### Sb (R-3m): finding the biaxial strain in the (0001) plane that gives the wanted maximum zone-centre phonon frequency without LO shift

Which biaxial strain in the (0001) plane brings the maximum zone-centre phonon frequency without LO shift of Sb (R-3m) to 148.17 cm⁻¹, give or take 0.50 cm⁻¹? The calculations below, done with PBE in CP2K, settle it. As for the grid, it covers -1, 0, +1 and +2 % and nothing in between, since no other settings could be run.

Starting at 0 %, the result is 146.64 cm⁻¹. To see which way to go from a value that is too low, a second run at +2 % is needed. It gives 138.24 cm⁻¹. On the other side, at -1 %, the result is 148.16 cm⁻¹. That is within tolerance of the target, so the search stops here.